Screening crystals that contain cobalt for a target density of states near the Fermi level

Using AM05 in SIESTA 5.4.2, we look for a crystal with a density of states near the Fermi level of 1.02 states/eV per atom, within 0.04 states/eV per atom, among 12 crystals that contain cobalt. The candidates are calculated one by one. The atomic positions and cell shapes were relaxed with PBE first.

Each candidate comes with a known mean atomic mass, shown in this table.

| candidate | structure | mean atomic mass (u) |
|---|---|---|
| Co3Cu5 | P-6m2 | 61.82 |
| Fe4Co | I4/mmm | 56.46 |
| CoRh | R-3m | 80.92 |
| CoNiCuMo | I-4m2 | 69.28 |
| CoPd3 | Cu3Au type | 94.55 |
| Fe2CoNi | P2/m | 57.33 |
| CoNiSiGe | Pmn2_1 | 54.59 |
| FeCoPd | I4mm | 73.73 |
| Co3W | P6_3/mmc | 90.16 |
| FeCoPd2 | I-4m2 | 81.90 |
| FeCoPt2 | I-4m2 | 126.23 |
| CoPO3 | P4mm | 27.58 |

Earlier results for crystals that contain cobalt show that those with a higher mean atomic mass mostly have a higher density of states near the Fermi level. We use this to guide the choice.

The first candidate is Co3Cu5, and its density of states near the Fermi level comes out as 1.34 states/eV per atom.

Too high. Next is CoNiSiGe, whose mean atomic mass is lower, at 54.59 u. Its result is 0.38 states/eV per atom.

A straight line through the last two results puts the target at a mean atomic mass of about 59.41 u. Of the remaining candidates, Fe2CoNi (57.33 u) comes nearest, and it gives 1.01 states/eV per atom.

That meets the target of 1.02 states/eV per atom within the tolerance, so this is the crystal we wanted.